The aim is to find the biaxial strain in the (001) plane at which the volume per atom of CaMgAl8Co2 (Cmmm) equals 17.65 Å³ to within 0.03 Å³. I use PBE calculations carried out with VASP 6.6.1. I could only run calculations at -1, 0, +1 and +2 %, so the answer is restricted to these settings.

The initial run at 0 % gives a value of 17.83 Å³. At this point my result was too high. It is known that stretching a crystal usually gives it more volume, so the next setting I chose was -1 %, and it yielded 17.64 Å³. This matches the target of 17.65 Å³ within the tolerance, so I stopped the search after two runs.